## Finding a crystal with a target volume per atom among crystals of space group Cm

Here the search runs over crystals, not settings: 13 crystals of space group Cm, each calculated in turn with r2SCAN+D4 in the unnamed code, until one has a volume per atom of 21.5 Å³ within 0.8 Å³. This table lists the known mean atomic mass of each candidate.

```
candidate	mean atomic mass (u)
Ba4Cu2S3O3	68.38
AlGa3O6	33.21
CdBrCl	75.92
AgSi2P3	42.83
Al2InSb2As	81.20
AlGaAsP	50.65
GaCdCuS3	56.98
Al3InN4	31.47
AlGa2Cd3Bi3Te3	126.12
Zn2AlAgSO3	43.21
Cd3Hg3Te3SeS2	122.07
ZnBe3TeSe2S	51.25
AlInSe2	74.94
```

We can use a trend from earlier results: in crystals of space group Cm, a higher mean atomic mass usually comes with a larger volume per atom. Starting with AlGa3O6, we get a volume per atom of 10.1 Å³. The result is below the target, so we move to a higher mean atomic mass. The crystal Al2InSb2As, at 81.20 u, gives 28.5 Å³. Fitting a straight line to the last two points suggests a mean atomic mass of about 62.94 u. The candidate closest to that is Ba4Cu2S3O3 (68.38 u): 21.6 Å³. So this is the crystal we wanted, found after three runs.